Among 9 films with (001) faces, we want one whose electron affinity comes to 2.558 eV, within 0.080 eV. Calculations run one candidate at a time with r2SCAN in VASP.

From earlier calculations, the band gap is already known for every candidate:

| candidate | crystal structure | film | band gap (eV) |
|---|---|---|---|
| NaH(001) | rock salt | 9.6 Å | 3.781 |
| TaNO(001) | P2_1/c | 7.7 Å | 2.253 |
| CaBr2(001) | rutile | 6.6 Å | 4.757 |
| BaCeO3(001) | Pnma | 9.3 Å | 2.184 |
| AlAs(001) | Pa-3 | 3.5 Å | 2.200 |
| YCrO3(001) | Pnma | 10.4 Å | 1.378 |
| BaSe(001) | rock salt | 10.0 Å | 2.404 |
| CaI2(001) | Pnnm | 9.1 Å | 4.367 |
| PbS(001) | rock salt | 6.0 Å | 2.116 |

In earlier results for films with (001) faces, the ones whose band gap is larger mostly have an electron affinity that is smaller, so the band gap is a useful guide here.

Our first calculation is for NaH(001) and gives 0.640 eV. Too low a value calls for a smaller band gap. The candidate PbS(001), with 2.116 eV, is calculated next and gives 2.540 eV. This is the crystal we were looking for, so the search stops here.